## Matching a required minimum direct gap within a set of crystals that contain tellurium

The aim is to identify, among 10 crystals that contain tellurium, a crystal whose minimum direct gap is 0.5 eV to within 0.1 eV. Candidates are calculated one after another with r2SCAN using VASP. Structural relaxation was carried out separately, with PBEsol, before the properties were computed.

For every candidate, the mean atomic mass is available in advance, as shown here.

| candidate | structure | mean atomic mass (u) |
|---|---|---|
| Cs6ZnSnTe6 | Cm | 124.80 |
| Cd5TeS4 | I-4m2 | 81.79 |
| Zn2Te3O8 | C2/c | 49.35 |
| Zn2Pb2TeSe3 | Pm | 113.71 |
| LuTeF | R-3m | 107.19 |
| Sr2TeSeO6 | Pm | 47.78 |
| Ge4SnTe4Se | R3m | 99.86 |
| Zn3Hg2Te5 | I-4m2 | 123.53 |
| TlBiTeSe | R3m | 154.98 |
| MgHg2Te2S | Imm2 | 118.79 |

For crystals that contain tellurium, earlier results indicate that mean atomic mass and minimum direct gap mostly move in opposite directions. Candidates with a higher mean atomic mass are therefore expected to have a smaller minimum direct gap.

The first candidate is Cd5TeS4, with a minimum direct gap of 1.0 eV. The value is above the target. Next comes a crystal with a higher mean atomic mass: Ge4SnTe4Se, at 99.86 u. Its result is 0.5 eV. With this result the target of 0.5 eV is met within the tolerance, and this crystal is therefore the answer.